Our goal here: a basal-plane lattice thermal conductivity at 300 K of 5.97 W/(m K) for LiBeAs (P4/nmm), within 0.40 W/(m K), by choosing the right biaxial strain in the (100) plane. All runs are done with PET-OMat-S in UPET 0.3.1. The settings we are able to run are -3, -1.5, 0, +1.5 and +3 %, and no others.

We start at 0 % and get 9.75 W/(m K). Too high so far. To see which way the value moves, we try +1.5 % and get 7.74 W/(m K). Drawing a straight line through the last two results, the target lies near +2.8 %. The nearest available setting, +3 %, gives 5.80 W/(m K). This value is close enough to the target, and we stop after three runs.